### A target Debye temperature among crystals that contain copper

Which of the 8 crystals that contain copper has a Debye temperature of 387.26 K, within 2.00 K? We calculate the Debye temperature of one candidate after another with MEAM in LAMMPS. We begin from the volumes per atom obtained in earlier calculations, shown for each candidate in the table that follows.

```
candidate	structure	volume per atom (Å³)
CuAg	R-3m	14.71
NiCu4	R-3m	11.61
CoCu4	C2/m	11.76
CoCu	P4/mmm	11.65
CoCu2	P-3m1	11.65
CoCu	P4/nmm	11.59
NiCu6	C2/m	11.66
Cu4Pd	I4/m	11.95
```

To decide which candidate to try, we rely on earlier results for crystals that contain copper, in which those with a larger volume per atom mostly have a lower Debye temperature.

The search starts with CoCu4, for which the result is 367.14 K.

The result is too low, so we pick CoCu (P4/nmm), which has a smaller volume per atom of 11.59 Å³. Its calculation gives 386.17 K.

The search is thus finished after two runs, since this crystal is the one we set out to find.